Biaxial strain in the (001) plane as a control on the density of Tl2ICl (Amm2)

The study seeks the biaxial strain in the (001) plane at which Tl2ICl (Amm2) has a density of 6.55 g/cm³, within 0.01 g/cm³. We run optB88-vdW in SIESTA to find it. Runs are available at -2.4, -1.6, -0.8 and 0 % and at no other setting.

The search begins at 0 %, which gives 6.46 g/cm³. With the value too low, the study turns to the side that the physics favours, because stretching a crystal usually lowers its density. It runs -0.8 % and obtains 6.54 g/cm³. This is within the tolerance, so the search ends.